This search concerned the biaxial strain in the (001) plane needed for Nb2O5 (Pmmn) to reach a minimum direct gap of 2.64 eV, within 0.02 eV. The minimum direct gap was calculated with PBE, using VASP. Only the settings -1.2, 0, +1.2 and +2.4 % were available for the runs.

The search began at +1.2 %, which gave 2.79 eV. The value was too high. Since one run alone did not show which way to go, a second run followed at +2.4 %, giving 2.65 eV. That value was close enough to 2.64 eV, and no further runs were made. In total the search took two runs.